Which of 10 crystals that contain aluminium has a maximum zone-centre phonon frequency without LO shift of 456.53 cm⁻¹, within 10.00 cm⁻¹? We calculate the maximum zone-centre phonon frequency without LO shift for one candidate at a time with r2SCAN in the unnamed code. For each candidate the volume per atom is already known from previous calculations, as shown below.

```
candidate           volume per atom (Å³)
SrAlGe (P-6m2)                      25.5
Al5AsP4 (Imm2)                      21.0
Al2AsP (R-3m)                       17.1
AlW2N (P6_3/mmc)                    12.8
Al3PN2 (P3m1)                       13.3
AlGa3Sb2As2 (Cmm2)                  25.8
AlGa2As2N (P3m1)                    18.4
Sc3AlN4 (C2/m)                      10.6
TiAl2Mo3C2 (P3m1)                   13.3
YAlN2 (P-6m2)                       14.0
```

Within crystals that contain aluminium, earlier results show that the maximum zone-centre phonon frequency without LO shift is mostly lower when the volume per atom is larger. Candidates are chosen with this in mind.

For TiAl2Mo3C2, the first candidate, the calculation gives 675.36 cm⁻¹. The result exceeds the target. We pick a crystal with a larger volume per atom, Al5AsP4 at 21.0 Å³, and obtain 451.73 cm⁻¹. This crystal meets the target of 456.53 cm⁻¹, and the search stops here.